I wanted to find out which of 11 crystals that contain phosphorus had a band gap of 1.37 eV, within 0.10 eV. The candidates were calculated one at a time with PBEsol in Quantum ESPRESSO. Before these calculations, all structures had been relaxed with PBE.

Before the search began, the mean atomic mass of each candidate was known. It is given below.

```json
[
  {"candidate": "In3SbAsP (P3m1)", "mean atomic mass (u)": 95},
  {"candidate": "Al3SbAsP (P3m1)", "mean atomic mass (u)": 51},
  {"candidate": "Al3Ga2P5 (I-4m2)", "mean atomic mass (u)": 38},
  {"candidate": "MoP (P6_3/mmc)", "mean atomic mass (u)": 63},
  {"candidate": "AlGaIn4As5P (Cm)", "mean atomic mass (u)": 80},
  {"candidate": "KPH2 (P2_1/m)", "mean atomic mass (u)": 18},
  {"candidate": "Li3PO4 (Pmn2_1)", "mean atomic mass (u)": 14},
  {"candidate": "Nb2AsP (Imm2)", "mean atomic mass (u)": 73},
  {"candidate": "GaIn2Sb2P (Imm2)", "mean atomic mass (u)": 96},
  {"candidate": "GaIn2BP4 (P-4m2)", "mean atomic mass (u)": 54},
  {"candidate": "Zn2P2O7 (C2/m)", "mean atomic mass (u)": 28}
]
```

The choice was guided by earlier results for crystals that contain phosphorus, in which a higher mean atomic mass was mostly found together with a smaller band gap.

The search began with In3SbAsP. Its band gap came out as 0.00 eV. Because the result was too low, the search turned to a lower mean atomic mass. Nb2AsP, with a mean atomic mass of 73 u, gave 0.00 eV. Since the result was below the target, I moved to a lower mean atomic mass and took Al3SbAsP (51 u). This gave 0.51 eV. A straight line through the last two results put the target at a mean atomic mass of about 14 u. Of the remaining candidates, Li3PO4 came closest, with 14 u, and it gave 5.80 eV. A linear estimate from the last two results placed the target at a mean atomic mass of about 45 u. The nearest candidate left was Al3Ga2P5 (38 u), which gave 1.51 eV. After five runs, the search ended without a match. Based on the results so far and the rule that guided the search, the wanted crystal should have had a mean atomic mass between 38 u and 51 u, but none of the untried candidates fell in that range. The closest result was that of Al3Ga2P5, at 1.51 eV.